Our question is at what biaxial strain in the (100) plane the volume per atom of Rb4HCl3 (P4/mmm) reaches 33.298 Å³, allowing a tolerance of 0.030 Å³. To answer it, we run calculations with PBEsol+D3 in SIESTA 5.4.2. Only -1.5, -1, -0.5 and 0 % are available as settings for the runs, and any answer must be chosen from among them.

A first run at 0 % gives us 33.688 Å³. Because the current value is too high, we need to push it the other way. Here a basic physical fact helps: stretching a crystal usually gives it more volume. Following it, we choose -1 % and obtain 33.291 Å³. That result is close enough to the target, 33.298 Å³, and the search ends after two runs.